The search covers 12 sheets that contain zirconium and looks for an ionisation energy of 5.28 eV within 0.10 eV. Each candidate is calculated in turn with PBEsol in VASP.

Earlier calculations give the mean nearest-neighbour distance of each candidate:

```
candidate    mean nearest-neighbour distance (Å)
Zr2HfSnO8                                 2.0926
ZrSnO4                                    2.0985
Zr2HfSe6                                  2.6592
Zr2TiS6                                   2.4707
ZrS3                                      2.3338
ZrHf2PtS8                                 2.4591
Zr3PtSe8                                  2.5949
ZrHfSnSeS5                                2.5315
ZrPtSe2S2                                 2.4541
ZrHfSn2S8                                 2.5381
ZrTe2O8                                   1.8405
Zr2Hf4Se7S5                               2.5722
```

In earlier results on sheets that contain zirconium, mean nearest-neighbour distances and ionisation energies mostly move in opposite directions, a larger mean nearest-neighbour distance going with a lower ionisation energy. The search relies on this.

The search starts with ZrS3, whose ionisation energy comes out as 5.91 eV. Since the value is too high, the next candidate is Zr2TiS6, whose mean nearest-neighbour distance is larger (2.4707 Å). Result: 6.13 eV. Against the rule of thumb, Zr2TiS6 moved the result away from the target. Mean nearest-neighbour distance alone does not decide, and the search goes on. Next, with a larger mean nearest-neighbour distance: Zr3PtSe8 (2.5949 Å), giving 5.34 eV. This crystal is the match, found after three runs.